# Screening of crystals that contain indium for a target formation energy

Which of 12 crystals that contain indium has a formation energy of -0.880 eV/atom, to within 0.080 eV/atom, is determined by calculating one candidate after another with PBEsol in VASP 6.6.1. For each candidate, the volume per atom has been obtained in earlier calculations. These values are collected in the table below.

```
candidate	structure	volume per atom (Å³)
AlIn3Sb4	P-43m	33.2
GaIn5Sb3AsP2	Pm	29.3
Sc4In3N7	Cm	11.8
InAuPd2	P4/mmm	16.2
YScIn2N4	Pmm2	12.7
LiInMoO4	Cm	17.9
Zn2InHg	F-43m	20.0
Al3Ga2InN6	P1	11.5
In7Sb5As2	R3m	32.8
Ti3InO6	R3	11.0
AlGa2InP3N	Cm	18.7
InAu2N	P4/mmm	22.2
```

Among crystals that contain indium, earlier results indicate that the formation energy is mostly higher where the volume per atom is larger. This trend was used in selecting candidates.

A first calculation is performed for Sc4In3N7 and yields a formation energy of -1.087 eV/atom. With the result below the target, YScIn2N4 is selected next for its larger volume per atom of 12.7 Å³. This yields -0.894 eV/atom. This is within the tolerance of the target, -0.880 eV/atom, and this crystal is therefore identified as the one sought. The search ended after two runs.